The aim is to find, among 9 films that contain antimony, one with an ionisation energy of 5.125 eV, to within 0.020 eV. The ionisation energy is calculated with HSE03 in VASP 6.6.1, one candidate at a time. The geometries used were relaxed with r2SCAN in advance. Earlier calculations supply the band gap for the candidates, tabulated here.

| candidate | crystal structure | film | band gap (eV) |
|---|---|---|---|
| GaIn2SbAs2(100) | Imm2 | 8.6 Å | 1.438 |
| Ga3Sb2As(100) | I-4m2 | 8.5 Å | 0.973 |
| In5Sb3P2(100) | Imm2 | 4.4 Å | 1.838 |
| Ga5Sb2As2P(11-20) | R3m | 8.2 Å | 1.327 |
| GaIn2Sb3(010) | Imm2 | 6.8 Å | 0.455 |
| BSb(110) | zinc blende | 3.7 Å | 1.333 |
| InSb(110) | zinc blende | 9.2 Å | 1.190 |
| ZnSnSb2(110) | I-42d | 8.9 Å | 0.443 |
| Al2InSb3(010) | Imm2 | 13.3 Å | 1.030 |

For films that contain antimony, earlier data link a larger band gap to a higher ionisation energy in most cases, and this steers the selection.

A first calculation, for In5Sb3P2(100), gives 5.337 eV.

As the value is above the target, BSb(110) is chosen next for its smaller band gap of 1.333 eV. It yields 5.241 eV.

The last result is too high, so a crystal with a smaller band gap comes next: InSb(110), at 1.190 eV. It gives 4.837 eV.

By a linear estimate, the target corresponds to a band gap of about 1.292 eV. Of the remaining candidates, Ga5Sb2As2P(11-20) is closest at 1.327 eV. Its result is 5.113 eV.

Close enough to 5.125 eV, so this crystal is the one looked for.